# A crystal with the target volume per atom among crystals of the CdI2 type

Which of these 8 crystals of the CdI2 type has a volume per atom of 21.561 Å³, within 0.400 Å³? I answered this with r2SCAN+D4 calculations in VASP, one candidate after another.

I already have the mean atomic mass for all candidates, as follows.

| candidate | mean atomic mass (u) |
|---|---|
| SiTe2 | 94.43 |
| MgI2 | 92.70 |
| MgCl2 | 31.74 |
| MgBr2 | 61.37 |
| BeCl2 | 26.64 |
| MgF2 | 20.77 |
| SiS2 | 30.74 |
| SiSe2 | 62.01 |

Earlier results for crystals of the CdI2 type show that those with a higher mean atomic mass mostly have a larger volume per atom. I use this to guide the choice.

For SiTe2, the first candidate, I get 28.085 Å³. That is too high, so I take a crystal with a lower mean atomic mass: SiSe2, with 62.01 u. It gives 21.704 Å³. This is the crystal I was looking for.